For TiGeO4 (P2_1/c), we search for the strain along [100] under uniaxial stress that yields a volume per atom of 10.112 Å³ within 0.009 Å³, running rev-vdW-DF2 calculations in CP2K. Runs are available at -4.5, -3, -1.5 and 0 % and at no other settings.

The search starts at -1.5 %, where the result is 10.176 Å³.

The current result is too high, and stretching a crystal usually gives it more volume. The next run therefore uses -4.5 % and yields 10.048 Å³.

A linear estimate places the target at about -3.0 %. Taking the nearest available setting, -3 %, we obtain 10.118 Å³.

The value now falls within the tolerance, which ends the search after three runs.